Search among films with (100) faces for a target work function

The aim is to find, among 11 films with (100) faces, one with a work function of 4.64 eV within 0.06 eV. Candidates are calculated one at a time with PBEsol in Quantum ESPRESSO 7.5.

Earlier calculations give the mean nearest-neighbour distance of each candidate, listed below.

```
candidate      crystal structure    film  mean nearest-neighbour distance (Å)
FeCo(100)                   Cmmm   8.3 Å                               2.3623
TiGe2(100)                  Fddd   3.8 Å                               2.5157
YCo2Ge2(100)              I4/mmm   3.9 Å                               2.3878
LaIr2Si2(100)             P4/nmm   4.2 Å                               2.4732
CoF2(100)                 rutile  11.5 Å                               1.9642
TaMo(100)                   Cmmm   6.4 Å                               2.6275
NiPtSi2(100)              Pmn2_1   7.0 Å                               2.3011
TaCrO4(100)                 Cmmm  12.9 Å                               1.9088
RuWO4(100)                  Cmmm  10.1 Å                               1.9212
Ta2AsP(100)                 Imm2   5.0 Å                               2.4745
HfTi5N6(100)                C2/m   9.0 Å                               2.0386
```

Previous calculations on films with (100) faces show a tendency for the work function to be smaller when the mean nearest-neighbour distance is larger, and this informs the selection.

For the first candidate, TiGe2(100), the work function is found to be 4.06 eV. This is too low, so a crystal with a smaller mean nearest-neighbour distance is taken next: FeCo(100), whose mean nearest-neighbour distance is 2.3623 Å. It gives 4.23 eV. By a linear estimate from the last two results, the target corresponds to a mean nearest-neighbour distance of about 1.9923 Å. The nearest remaining candidate is CoF2(100), at 1.9642 Å. It gives 5.66 eV. Drawing a straight line through the two latest results gives a mean nearest-neighbour distance of about 2.2482 Å. NiPtSi2(100), with 2.3011 Å, is closest among those left and yields 4.93 eV. The search ends here without a match. On the results so far and the rule guiding the search, the sought crystal should have a mean nearest-neighbour distance between 2.3011 Å and 2.3623 Å, but none of the untried candidates falls in that range. The nearest result was that of NiPtSi2(100), at 4.93 eV.